At which thickness of a hydrogen-capped film with (11-20) faces does the minimum direct gap of SiGe (wurtzite) reach 1.838 eV, within 0.050 eV? Calculations with r2SCAN in GPAW 26.7.0 are used to find it. The available settings are 5.9, 7.9, 9.9 and 11.9 Å, and runs at any other setting are not possible.

At 9.9 Å, the result is 2.093 eV.

The value is too high, and a single point gives no direction. A second run at 5.9 Å gives 2.857 eV.

The direction was wrong. Going to the other side, at 11.9 Å, gives 1.833 eV.

This is within the tolerance, and the search ends after three runs.